Finding the strain along [100] under uniaxial stress that gives TiSiGe (F222) the wanted density

At what strain along [100] under uniaxial stress does the density of TiSiGe (F222) come to 5.378 g/cm³, within 0.004 g/cm³? This is settled by calculations with the chgnet package using CHGNet 0.3.0. Calculations are available only at -3, -1.5, 0, +1.5 and +3 %, so the answer has to be drawn from these settings.

The first run, at 0 %, gives 5.411 g/cm³.
The result so far was too high, and since stretching a crystal usually lowers its density, the next run used +1.5 %, which gave 5.393 g/cm³.
On a linear estimate the target lies at about +2.7 %, and at +3 %, the nearest setting available, one obtains 5.380 g/cm³.
This value is within the tolerance of the target, so no further runs were needed, and the search was complete after three runs.